The aim is to find the pressure at which the lattice parameter a of LaYSc2O6 (R32) reaches 5.7446 Å, within 0.0030 Å. Calculations with SevenNet-0 in SevenNet answer this. Runs were possible only at the settings 0, 2, 4 and 8 GPa.

The first run, at 2 GPa, gives 5.7261 Å. The result so far is too low. It is known that pressure usually shortens the lattice parameters. The next run therefore uses 0 GPa. It gives 5.7443 Å. The tolerance is met, and the search stops after two runs.